## A target effective hole mass among crystals that contain nitrogen

The question: which of 13 crystals that contain nitrogen has an effective hole mass of 0.933 mₑ, within 0.020 mₑ? We calculate the effective hole mass with PBEsol in VASP, one candidate at a time. Earlier calculations give us the band gap of every candidate, listed below.

| candidate | band gap (eV) |
|---|---|
| Sc3InN4 (P2_1/m) | 0.78 |
| Al3B3P2N4 (Cm) | 1.08 |
| Sc2AlN3 (Cm) | 1.26 |
| Si5PbN8 (F-43m) | 2.27 |
| Al2InN3 (Cc) | 2.03 |
| Sc4InN5 (R-3m) | 0.38 |
| Al4GaP4N (Imm2) | 0.44 |
| Al5Ga5C6N2 (P3m1) | 0.63 |
| AlGa7N8 (Cm) | 2.13 |
| LuAl3N4 (P3m1) | 2.75 |
| MgZn3W4N8 (C2/m) | 0.35 |
| ScBN2 (Pmn2_1) | 0.71 |
| Hf5SiN8 (F-43m) | 0.97 |

Among crystals that contain nitrogen, a larger band gap mostly goes with a larger effective hole mass, according to earlier results. That helps us pick the next candidate.

The first candidate is AlGa7N8, and its effective hole mass comes out as 0.527 mₑ. The value is too low. Going to a larger band gap, the next candidate is LuAl3N4 at 2.75 eV, giving 0.946 mₑ. That is within the tolerance, so the search is over.